I ask which of 15 crystals of four elements has a band gap of 3.938 eV, within 0.200 eV, and calculate the band gap for one candidate at a time with r2SCAN+D3(BJ) in the unnamed code. Before these calculations I relaxed the crystal structures with a different method, r2SCAN. The table below gives the known mean atomic mass of all candidates.

| candidate | mean atomic mass (u) |
|---|---|
| HfVSiC (R3m) | 67 |
| Ca2GaOsO6 (Fm-3m) | 44 |
| Cd2Sn2AsP3 (C2) | 79 |
| ZrTi2VN4 (C2/m) | 37 |
| ZrHfTi2N4 (C2/m) | 53 |
| Ba2YCu3O7 (Pmmm) | 51 |
| TaNbGa2O8 (Cm) | 45 |
| Si2GeSnO8 (P1) | 31 |
| Cd2Hg2Te3Se (R3m) | 136 |
| ZrTi2TaN4 (C2/m) | 53 |
| ZrHfSi2O8 (C2/m) | 38 |
| Na3Y2ScO6 (C2/m) | 32 |
| La4C4S3O (Cm) | 60 |
| HfTi2GeO8 (Pmm2) | 40 |
| Zn3Al2SnO8 (Cm) | 35 |

For crystals of four elements, earlier results show that a smaller band gap mostly comes with a higher mean atomic mass. This guides my choice among the candidates.

ZrTi2TaN4 comes first and gives 0.000 eV. Too low. I therefore pick Si2GeSnO8, whose mean atomic mass is lower at 31 u, and obtain 3.919 eV. With this result the crystal matches the target, and I stop.